## Selecting among crystals of space group I-4 by band gap

This section records a search among 12 crystals of space group I-4 for one with a band gap of 4.182 eV, with a tolerance of 0.200 eV. Candidates are calculated one after another with SCAN using VASP 6.6.1. The geometries were taken from an earlier relaxation with r2SCAN. The table below gives the known mean atomic mass of each candidate.

| candidate | mean atomic mass (u) |
|---|---|
| MgCdPb2P4 | 84.38 |
| MgCdSn2P4 | 62.25 |
| Hf2TaAlO8 | 57.74 |
| AlGaAg2Se4 | 78.54 |
| Zn4BeSe5 | 66.54 |
| Al2CdS4 | 42.09 |
| Hg5Te4Se | 159.23 |
| MgCdSi2P4 | 39.60 |
| MgHg4Te4Se | 141.60 |
| BaCaW2O8 | 56.09 |
| AlPO4 | 20.33 |
| In2HgS4 | 79.78 |

Earlier results for crystals of space group I-4 show that those with a higher mean atomic mass mostly have a smaller band gap. This trend, which holds for crystals of space group I-4, guides the choice of candidates.

For MgHg4Te4Se, the first candidate, the band gap comes out at 0.000 eV. The value is too low. A crystal with a lower mean atomic mass is taken next, MgCdSn2P4 (62.25 u), and gives 1.188 eV. Since the result falls short of the target, MgCdSi2P4 is chosen next for its lower mean atomic mass of 39.60 u. Its value is 1.733 eV. This is too low, so the next candidate has a lower mean atomic mass: AlPO4, with 20.33 u. It gives 6.400 eV. Summary of the unsuccessful search: according to the rule used and the results to date, the required mean atomic mass lies between 20.33 u and 39.60 u. No candidate left untried falls in that range. Closest value: 6.400 eV, obtained for AlPO4.